**Setting the biaxial strain in the (001) plane to reach a chosen in-plane stress in ZrTi2Pb3O9 (P4mm)**

For ZrTi2Pb3O9 (P4mm), we search for the biaxial strain in the (001) plane that brings the in-plane stress to 5.7 GPa. A result within 0.5 GPa counts as a match. The method is PBEsol, and the program is VASP. The runs are limited to -3, -1.5, +1.5 and +3 %.

The first run is at -3 %. It gives -3.4 GPa.

It is known that more stretching needs more tensile stress. The current value is too low, so the next setting was -1.5 %. This run gave -2.1 GPa.

The last change was in the right direction. It was not enough, so we go on to +3 %. This gives 5.9 GPa.

With +3 % we get 5.9 GPa, which meets the target. The search is finished after three runs.